At which isotropic strain does the minimum direct gap of BeSe (zinc blende) come to 4.48 eV, within 0.08 eV? Calculations with PBE in the unnamed plane-wave code answer this. Runs are available only at the following settings: -1.99, -0.91, 0, +0.61 and +5.35 %.

A first calculation at 0 % returns 4.22 eV. Too low. To establish the direction, the next run is at +5.35 %, which gives 3.16 eV. From a straight line through the two latest results, the target falls at roughly -1.31 %. The closest available setting is -0.91 %. It yields 4.43 eV. This satisfies the tolerance, so no further runs are needed. Total: three runs.